Which biaxial strain in the (0001) plane brings the in-plane stress of ReMo3SeS7 (P3m1) to −1.90 GPa, give or take 0.40 GPa? The answer comes from PBE+D3(BJ) calculations in GPAW. Results are available for -2, -1, +1 and +2 %, and nowhere in between.

Starting at +1 % gives a value of 1.97 GPa. It is known that more stretching needs more tensile stress. With the current value too high, the next setting is −1 %, and it gives −1.89 GPa. That result is close enough to −1.90 GPa, and the search stops after two runs.